Which of 13 crystals that contain aluminium has a band gap of 1.06 eV, within 0.09 eV? We calculate the band gap for one candidate at a time with rSCAN in GPAW. Structure relaxation was done separately, with PBE, before these runs.

Each candidate's mean atomic mass is already available. The table lists it.

| candidate | structure | mean atomic mass (u) |
|---|---|---|
| Al5InP6 | Cm | 36 |
| InAlSb2 | P-4m2 | 96 |
| AlB2SbP2 | P3m1 | 39 |
| AlCu | WC type | 45 |
| Al3Ga2Sb2As2P | Cm | 64 |
| TaAl3 | I4/mmm | 65 |
| Al3SbAs2 | Imm2 | 59 |
| AlCuTe2 | R-3m | 86 |
| Al3InN4 | Pm | 31 |
| YScAlN3 | P3m1 | 34 |
| AlGaIn2AsP3 | Pm | 62 |
| Al2GaInN4 | Pm | 37 |
| AlGaSbAs | R3m | 73 |

Among crystals that contain aluminium, a higher mean atomic mass has mostly gone with a smaller band gap in earlier results. The search uses this to choose candidates. First we calculate Al3SbAs2: the band gap is 1.41 eV. The result exceeds the target. We pick a crystal with a higher mean atomic mass, Al3Ga2Sb2As2P at 64 u, and obtain 0.65 eV. A straight line through the last two results puts the target at a mean atomic mass of about 61 u. Of those left, AlGaIn2AsP3 comes nearest (62 u), and it gives 0.75 eV. The search ends without a match. Based on the results so far and the search rule, the wanted crystal should have a mean atomic mass between 59 u and 62 u, but none of the untried candidates falls in that range. The closest result came from AlGaIn2AsP3, with 0.75 eV.